Which of 14 crystals that contain cadmium has a Young's modulus of 58.42 GPa, within 2.00 GPa? To find out, I calculated the Young's modulus with PBE in VASP 6.6.1 for one candidate after another.

From earlier calculations I already have the formation energy of every candidate. They are listed here:

| candidate | structure | formation energy (eV/atom) |
|---|---|---|
| Cd2SnO4 | spinel | −1.2241 |
| Zn3CdSe2S2 | Pm | −0.6801 |
| Mg2Zn3CdSe3S3 | P31m | −0.8722 |
| Cd4SiSnO8 | F-43m | −1.4458 |
| ZnBe2CdTeSe3 | Pmm2 | −0.5732 |
| ZnCd3Te4 | P3m1 | −0.4404 |
| Zn3CdTe2SeS | Cm | −0.5438 |
| Cd2HgSeS2 | P3m1 | −0.4524 |
| ZnCd | WC type | 0.0955 |
| CdHg3Se4 | P-43m | −0.3051 |
| Mg2CdAsCl3 | P4/mmm | −1.1233 |
| Zn3CdTe2SeS | Pmm2 | −0.5474 |
| MnCdS2 | P-3m1 | −0.4670 |
| CdSb2 | Pna2_1 | −0.0218 |

In my earlier results for crystals that contain cadmium, those with a higher formation energy mostly have a lower Young's modulus. I used this to guide the choice, but only within crystals that contain cadmium.

I calculated Cd2SnO4 first. The result was 97.06 GPa. Too high. I picked ZnCd3Te4 next, with a higher formation energy of −0.4404 eV/atom, and obtained 38.19 GPa. The last two results place the target at a formation energy of about −0.7097 eV/atom on a straight line. Nearest among the remaining crystals is Zn3CdSe2S2 (−0.6801 eV/atom), which gave 64.78 GPa. Following a straight line through the last two results leads to a formation energy of about −0.6228 eV/atom. I ran ZnBe2CdTeSe3, the nearest remaining candidate at −0.5732 eV/atom, and obtained 74.72 GPa. With ZnBe2CdTeSe3 the value moved away from the target, which the rule of thumb did not predict. The formation energy is not the whole story, and I continued. Since the result was too high, the next candidate needed a higher formation energy. I chose MnCdS2, with −0.4670 eV/atom, and got 57.70 GPa. This crystal is the one I was looking for, so the search ends here.